## Reaching a target minimum direct gap in NaYC2O6 (C2) by varying the strain along [100] under uniaxial stress

The aim is to find the strain along [100] under uniaxial stress at which the minimum direct gap of NaYC2O6 (C2) reaches 4.643 eV, within 0.004 eV. Calculations with PBE in VASP are used to answer this. Only the settings -1.6, -0.8, 0, +0.8 and +1.6 % were available for the runs.

We start at 0 %, where the calculation yields 4.664 eV.

As the result is too high and the direction of change is not yet known, we try -1.6 % next and obtain 4.705 eV.

A linear estimate from the last two results places the target near +0.82 %, so the next run is at +0.8 %, the closest available setting. It yields 4.644 eV.

Since this falls within the tolerance, the search is finished.